At which strain along [0001] under uniaxial stress does the minimum direct gap of B2PN (R3m) come to 1.22 eV, within 0.01 eV? We answer this with calculations using GFN1-xTB in tblite. The settings available for the runs were 0, +0.8, +1.6 and +2.4 %, and no others.

Our first run is at 0 %, and it comes out at 1.30 eV. Because the starting setting was already at the edge of the range, a result that is too high leaves the search with only one direction to move in. Trying +0.8 % next gives 1.29 eV.

The direction was right, the step too small. At +2.4 %, further on, the result is 1.22 eV. Since the result now agrees with the target within the tolerance, no further runs are needed.